Selecting among cadmium-doped crystals by change in volume per atom

This section identifies which of 9 cadmium-doped crystals reaches a change in volume per atom of -0.514 % to within 0.080 %. Each candidate is calculated in turn with r2SCAN in the unnamed code.

The following table lists the distance to the site's neighbours of the candidates, taken from earlier calculations.

```
candidate   crystal structure                      defect  mean distance to neighbours (Å)
Ag2Au7                  P-31m  Cd-doped, cell of 27 atoms                            2.910
Mg2InAgTe4              I-42m  Cd-doped, cell of 40 atoms                            2.827
AlCo                CsCl type  Cd-doped, cell of 32 atoms                            2.532
Ga2S3                      Cc  Cd-doped, cell of 30 atoms                            2.509
AlGa5N6                  P3m1  Cd-doped, cell of 48 atoms                            2.148
AlGa2As2N                  Pm  Cd-doped, cell of 24 atoms                            2.497
MgGa2SiN4               I-42m  Cd-doped, cell of 40 atoms                            2.176
TiV3Al2C2                P3m1  Cd-doped, cell of 32 atoms                            2.867
In                     I4/mmm  Cd-doped, cell of 27 atoms                            3.305
```

Earlier results for cadmium-doped crystals link a larger distance to the site's neighbours to a smaller change in volume per atom in most cases, and the candidates are chosen accordingly.

As the first candidate, Cd-doped MgGa2SiN4 has a change in volume per atom of 1.941 %. Since the result exceeds the target, the next candidate has a larger distance to the site's neighbours. This is Cd-doped In (3.305 Å), which gives -0.550 %. With a result matching -0.514 %, this crystal is the one sought, identified after two runs.